Calculations with Quantum ESPRESSO 7.5 at the PBEsol level are used to find the strain along [001] under uniaxial stress at which NaSr2SiI (P4mm) has a maximum zone-centre phonon frequency without LO shift of 274.81 cm⁻¹ ± 3.00 cm⁻¹. No runs are provided outside the set -2, -1, 0, +1 and +2 %.

The first run, at -1 %, gives 289.33 cm⁻¹. Since the result exceeds the target and one run cannot show the trend, -2 % is tried next. Result: 302.88 cm⁻¹. The last two runs, joined by a straight line, give an estimate of +0.1 %. At 0 %, the nearest setting available, the result is 276.24 cm⁻¹. This is within the tolerance, and the search ends.